Which biaxial strain in the (0001) plane gives Fe3Ni4Pt (R-3m) a density of 9.96 g/cm³, within 0.02 g/cm³? Calculations with MACE-MPA-0 in MACE 0.3.16 will tell us. Before guessing, remember that the setting can only be 0, +0.75, +1.5 and +2.25 %, because those are the runs we are able to do.

At 0 %, the first calculation comes out at 10.27 g/cm³. With the value too high, and given that stretching a crystal usually lowers its density, the next setting to try is +0.75 %. It gives 10.16 g/cm³. Drawing a straight line through these two points, the target falls at roughly +2.11 %. We go to +2.25 %, the closest setting we can use, and get 9.96 g/cm³. So we are within the tolerance of the target and can stop here.